Suppose we need an ionisation energy of 5.26 eV, within 0.20 eV, and have 14 films with (100) faces to choose from. Using PBEsol in the unnamed code, we calculate the ionisation energy of one candidate after another.

We start from the band gap values of the candidates, which come from earlier calculations:

```
candidate       crystal structure             film  band gap (eV)
TiWO5(100)                 Pmn2_1            3.8 Å          2.640
Sr2MgSb2(100)              Cmc2_1            7.1 Å          0.275
ScHfTaO6(100)              P4_2nm            9.6 Å          3.653
Zn5TeSe4(100)               I-4m2            4.1 Å          2.010
Ca4As2O(100)               I4/mmm            9.0 Å          0.753
Si2Sn(100)                   Imma  8.1 Å, H-capped          0.663
Sr3SiO(100)                  Pnma           10.6 Å          0.150
LaBiTeO2(100)                I4mm            4.0 Å          1.584
Sc2O3(100)                   C2/m            5.6 Å          3.806
BaZn2P2(100)               I4/mmm            7.9 Å          0.184
Al5As2P3(100)                Imm2            3.9 Å          2.085
Cd2SiSnP4(100)                I-4           11.5 Å          0.870
SiGeO4(100)                  P2_1            4.3 Å          4.283
Mg2InCuS4(100)              I-42m            8.4 Å          1.154
```

We can use a trend from earlier results: in films with (100) faces, a larger band gap usually comes with a higher ionisation energy. The first candidate is Si2Sn(100), with an ionisation energy of 4.49 eV. Since the value is too low, the next candidate has a larger band gap: Mg2InCuS4(100) with 1.154 eV, giving 5.05 eV. Draw a straight line through the last two results: it reaches the target at a band gap of about 1.338 eV. Among those left, LaBiTeO2(100) with 1.584 eV is nearest. Its result is 4.52 eV. The result for LaBiTeO2(100) moved away from the target, against the rule of thumb, so band gap is not all that counts. We continue the search. Since the value is too low, the next candidate has a larger band gap: Al5As2P3(100) with 2.085 eV, giving 5.90 eV. From the last two results, a linear estimate gives a band gap of about 1.853 eV. We take Zn5TeSe4(100), the nearest remaining crystal at 2.010 eV, and get 5.36 eV. That matches 5.26 eV closely enough, and we have found our crystal.